For Ni6Cu2PdSn3 (P-3m1) I looked for the pressure that gives a mean nearest-neighbour distance of 2.538 Å, accepting a deviation of up to 0.001 Å. The calculations were done with PBE in the unnamed code. The settings open to me are 0, 1.5, 3, 4.5 and 6 GPa. Nothing in between can be run.

Starting point: 0 GPa, with a result of 2.559 Å.
The value so far is too high. Since pressure usually brings the atoms closer together, I moved to 3 GPa, which gave 2.545 Å.
The straight line through the last two results meets the target at about 4.5 GPa. At 4.5 GPa, the closest setting, the result is 2.538 Å.
The result is within tolerance of the target, so no further runs are needed. Total: three runs.